To find out at which biaxial strain in the (0001) plane the band gap of La2Te2S (R-3m) equals 1.706 eV to within 0.020 eV, a series of HSE06+D3 calculations was run in VASP 6.6.1. Only the settings -3, -1.5, 0, +1.5 and +3 % were available for the runs.

The first run, at -1.5 %, gives 1.583 eV.

This value is lower than the target, and to find out which way to go a second run was made at 0 %, which gives 1.702 eV. That is within the tolerance, so this run concluded the search.